The task is to find the share of Co replaced by Zn at which the density of HfGaCo (P-62m) reaches 10.567 g/cm³, within 0.050 g/cm³. Calculations with PBEsol in VASP 6.6.1 answer it. Settings are fixed in advance. They are 0, 33.3, 66.7 and 100 %, and runs are possible at these only.

A first calculation at 0 % gives 11.596 g/cm³. No setting lies past the one used first. That first value was too high. The search can therefore move in one direction only. It moves to 66.7 %, which gives 10.813 g/cm³. The last two runs suggest, on a straight line, a setting of about 88 %. The nearest available one is 100 %. At 100 %, the value is 10.553 g/cm³. This lies within the tolerance. The search took three runs.